### Determination of the pressure required for a given lattice parameter a of Zr2Hf2CN3 (P3m1)

The target is a lattice parameter a of 3.1658 Å for Zr2Hf2CN3 (P3m1), with a tolerance of 0.0009 Å. The pressure is varied between runs, each calculated with r2SCAN in VASP 6.6.1. At settings other than 0, 1.5, 3 and 4.5 GPa, no runs could be done.

The search begins at 0 GPa, where the result is 3.1839 Å.
It is known that pressure usually shortens the lattice parameters. With the current value too high, the search therefore moves to 1.5 GPa, where the result is 3.1778 Å.
A straight line fitted through the two latest points meets the target near 4.5 GPa. The closest setting available, 4.5 GPa, yields 3.1658 Å.
This lies within the tolerance, and the search ends after three runs.

All runs of this section are collected in the following table in chronological order.

| pressure (GPa) | a (Å) |
|---|---|
| 0 | 3.1839 |
| 1.5 | 3.1778 |
| 4.5 | 3.1658 |